# A step-by-step search among crystals of two elements for a target elastic constant C12

Here is our question. Which of 17 crystals of two elements has an elastic constant C12 of 162.2 GPa, within 6.0 GPa? We calculate the elastic constant C12 for one candidate at a time, using PBE+rVV10L in VASP 6.6.1. Earlier calculations give the volume per atom of each candidate. The table below lists these values.

```
candidate	volume per atom (Å³)
AlN (rock salt)	8.39
CdTe (wurtzite)	35.49
MoSe2 (R3m)	20.84
MgBr2 (CdI2 type)	27.44
SnC (zinc blende)	16.42
GaAs (zinc blende)	23.43
GaN (zinc blende)	11.66
InN (rock salt)	12.91
ScN (rock salt)	11.44
CdSe (wurtzite)	29.27
InAs (rock salt)	23.41
GaSb (zinc blende)	29.54
MgCl2 (CdI2 type)	23.02
MgI2 (CdI2 type)	35.00
TaCu (P4/mmm)	15.00
SnSb (rock salt)	29.13
InAs (zinc blende)	29.17
```

We can use earlier results for crystals of two elements. In these, a larger volume per atom usually comes with a lower elastic constant C12. So the volume per atom helps us choose. We start with InN. The calculation gives 116.5 GPa. The result is below what we want. We turn to ScN, which has a smaller volume per atom of 11.44 Å³. Its calculation gives 103.9 GPa. This step did not help. The result for ScN went the wrong way. The volume per atom is only a rough guide. So we keep searching. Since the value is below the target, we turn to AlN, with a smaller volume per atom of 8.39 Å³. It returns 165.9 GPa. This is the crystal we were looking for. The search stops here.